# Share of Ti replaced by Nb at which TiC (rock salt) attains the wanted heat capacity at 300 K

Sought is the share of Ti replaced by Nb at which TiC (rock salt) has a heat capacity at 300 K of 18.63 J/(K·mol of atoms), within 0.08 J/(K·mol of atoms). Calculations with PBEsol in Quantum ESPRESSO are used. The settings available for runs are limited to 0, 25, 50, 75 and 100 %.

At 25 %, a value of 17.71 J/(K·mol of atoms) is obtained.
This is too low, and the direction is not yet known, so a second run is made at 50 %. It gives 18.05 J/(K·mol of atoms).
Linear estimation from the last two runs gives about 93 %. The run is made at 100 %, the closest available, with the result 18.67 J/(K·mol of atoms).
With this, 18.63 J/(K·mol of atoms) is matched within the tolerance after three runs, and the search is closed.